### Share of Te replaced by S as a means of setting the mean nearest-neighbour distance of HgTe (zinc blende)

Using VASP at the r2SCAN level, we search for the share of Te replaced by S at which the mean nearest-neighbour distance of HgTe (zinc blende) equals 2.628 Å within 0.010 Å. Runs could be performed exclusively at 0, 25, 50, 75 and 100 %, and no intermediate settings were considered.

The first run, at 25 %, gives 2.706 Å. The result exceeds the target. As the direction of the dependence is not yet known, a further run at 75 % is performed, yielding 2.622 Å. With this result inside the tolerance, the search is complete after two runs in total.